# Finding the biaxial strain in the (001) plane at which Y2C3N6 (C2/m) reaches a target maximum zone-centre phonon frequency without LO shift

In this protocol the biaxial strain in the (001) plane is varied until the maximum zone-centre phonon frequency without LO shift of Y2C3N6 (C2/m), calculated with HISS in the unnamed code, matches 2196 cm⁻¹ within 2 cm⁻¹. The setup permits computations at -4.5, -3, -1.5 and 0 %, and no further settings are included in the series.

A first calculation at 0 % gives a value of 2172 cm⁻¹. With the first run placed at the outermost setting and its result below the target, every remaining candidate lies on one side. The next step is -3 %, and it gives 2195 cm⁻¹. With this value inside the tolerance, the search is complete after two runs.